# Matching a required minimum direct gap among crystals that contain hydrogen

A minimum direct gap of 8.4 eV, within 0.3 eV, is the target for a search among 11 crystals that contain hydrogen. The calculations use WC in Quantum ESPRESSO, one candidate after another. Structural relaxation preceded these calculations and used PBEsol.

Known values of the mean atomic mass for all candidates:

| candidate | mean atomic mass (u) |
|---|---|
| Na2BH4ClO4 (P4/nmm) | 13.36 |
| Na2InH4ClO4 (P4/nmm) | 22.02 |
| Sr3ReH7 (P6_3/mmc) | 41.47 |
| Na2GaH4ClO4 (P4/nmm) | 18.27 |
| AgHF2 (R-3m) | 36.72 |
| Ba3ReH7 (P6_3/mmc) | 55.02 |
| KHF2 (R-3m) | 19.53 |
| Ba2ZnH6 (I4/mmm) | 38.45 |
| Na2ScH4ClO4 (P4/nmm) | 16.20 |
| LiHF2 (R-3m) | 11.49 |
| NaHF2 (R-3m) | 15.50 |

For crystals that contain hydrogen, earlier results link a higher mean atomic mass to a smaller minimum direct gap in most cases. The choice of the next candidate follows this trend.

The first candidate is NaHF2, with a minimum direct gap of 7.2 eV.

To raise the result, a crystal with a lower mean atomic mass is taken: LiHF2 (11.49 u). Its result is 8.4 eV.

Its result meets the target of 8.4 eV within the tolerance, and the search among the crystals ends.